The aim is to locate the biaxial strain in the (10-10) plane for which the volume per atom of GePb2Se3 (P-3m1) comes to 25.85 Å³ within 0.02 Å³, using PBEsol in VASP. Keep in mind that the available settings are limited to -0.5, 0, +0.5 and +1 %.

The search begins at +0.5 %, which gives 26.13 Å³. Because stretching a crystal usually gives it more volume, a result that is too high points toward 0 %. Running that setting gives 25.98 Å³. A linear estimate from the last two results points to roughly -0.43 %. Running at -0.5 %, the nearest setting to that, gives 25.84 Å³. This is close enough to 25.85 Å³: -0.5 % gives 25.84 Å³, found in three runs.

To keep track of everything, I have put all the runs in one table, in the order they were done.

\begin{tabular}{lr}
\hline
strain (\%) & volume per atom (Å³) \\
\hline
0.5 & 26.13 \\
0 & 25.98 \\
-0.5 & 25.84 \\
\hline
\end{tabular}